A band gap of 2.3 eV is wanted, within 0.1 eV. The candidates are 8 crystals that contain indium. Each is calculated in turn, with PBEsol in FLEUR. The crystal structures were relaxed beforehand with PBE. This is a different method. Known values of mean atomic mass are given for all candidates in the following table.

\begin{tabular}{lrr}
\hline
candidate & structure & mean atomic mass (u) \\
\hline
ScGaIn2O6 & P-6m2 & 44.0 \\
Al3InN4 & P-43m & 31.5 \\
InAgBi2 & Immm & 160.2 \\
GaIn3SbAs3 & Pm & 95.1 \\
AlIn3N4 & Pm-3m & 53.4 \\
GaIn3Sb4 & P-43m & 112.7 \\
MgZnIn4O8 & F-43m & 48.4 \\
In3Ru & P4\_2/mnm & 111.4 \\
\hline
\end{tabular}

Earlier results for crystals that contain indium show that those with a higher mean atomic mass mostly have a smaller band gap. This is used to guide the choice.

The search begins with ScGaIn2O6. It gives 1.6 eV. This is too low. So a crystal with a lower mean atomic mass is taken next: Al3InN4, with 31.5 u. It gives 2.3 eV. This is the crystal that was looked for, and the search ends.